For Ba3HfTi2O9 (P4/mmm), the goal is a lattice parameter c of 12.08 Å, with a tolerance of 0.01 Å. The setting to vary is the pressure, and each run is a PET-OMat-S calculation in UPET. The available runs cover 0, 3, 6 and 9 GPa and nothing in between.

The first run, at 0 GPa, gives 12.22 Å. The value so far is too high. Since pressure usually shortens the lattice parameters, the next setting to try is 6 GPa, which gives 12.08 Å. This lies close enough to the target to end the search.